To see where the minimum direct gap of N (Immm) comes to 8.408 eV within 0.030 eV, I varied the pressure and calculated each case with MS0 in VASP. The atomic positions and cells were taken from a prior HSE06+D3 relaxation. Any run I do has to be at one of 0, 1.5, 3 and 6 GPa, as no other settings are possible.

At 6 GPa, the first result was 7.823 eV. The value from my first run was too low, and that run had used the last setting available in that direction. That left one side only, so I tried 1.5 GPa and got 8.157 eV. I was heading the right way but hadn't reached the target, so I tried 0 GPa next. The result was 8.407 eV. Close enough to the target, so I stopped here.